At which pressure does PbSb2O6 (P-31m) have a minimum direct gap of 3.431 eV? A deviation of up to 0.020 eV is accepted. The search uses GLLB-SC calculations run in GPAW. Each crystal structure was first relaxed with PBEsol. The present values were calculated afterwards. Only the settings 0, 3, 6 and 12 GPa are available for runs.

The first run is made at 6 GPa. It gives 3.566 eV. This is above the target. A second point is needed to see the trend. It is taken at 0 GPa and gives 3.772 eV.

A linear estimate from the last two runs gives about 9.9 GPa. The closest setting available is 12 GPa. The run there gives 3.430 eV. This lies within the tolerance. The search ends after three runs.